The question is which biaxial strain in the (001) plane brings the density of TiSi2O6 (C2) to 2.44 g/cm³ within 0.01 g/cm³. It is answered by runs with PBE in the unnamed code. Results can be obtained at -1.5, -0.75, 0, +0.75 and +1.5 % only.

At -1.5 %, the first calculation gives 2.47 g/cm³.
So far the value is too high. It is known that stretching a crystal usually lowers its density. This points to 0 % as the next setting. The result is 2.41 g/cm³.
A straight line through the last two runs reaches the target near -0.75 %. The nearest available setting is -0.75 %, which gives 2.44 g/cm³.
This lies within the tolerance. The search ends after three runs.